## Which of the crystals of space group P6/mmm comes closest to the wanted lattice parameter c

This search runs through 9 crystals of space group P6/mmm to find a lattice parameter c of 3.851 Å, allowing 0.020 Å. Calculations with optB88-vdW in VASP 6.6.1 are done for one crystal at a time. For all candidates, the mean atomic mass is known in advance. The values are as follows.

```
candidate  mean atomic mass (u)
LaB2                       53.5
KIn9Co2                    99.2
KMg9Co2                    31.3
LaPt5                     185.7
KAl9Co2                    33.3
BaAu2                     177.1
CoSn                       88.8
KZn9Co2                    62.1
KGa9Co2                    65.4
```

Previous results for crystals of space group P6/mmm relate the two properties. Those with a higher mean atomic mass mostly have a larger lattice parameter c, and this directs the choice. The first candidate is KZn9Co2. Its lattice parameter c comes out as 3.759 Å. This is too low, so a crystal with a higher mean atomic mass is next: CoSn, with 88.8 u. It gives 4.206 Å. The last two results, taken on a straight line, point to a mean atomic mass near 67.6 u. The next candidate is therefore KGa9Co2, at 65.4 u, which gives 3.864 Å. This crystal is the one sought, and the search ends.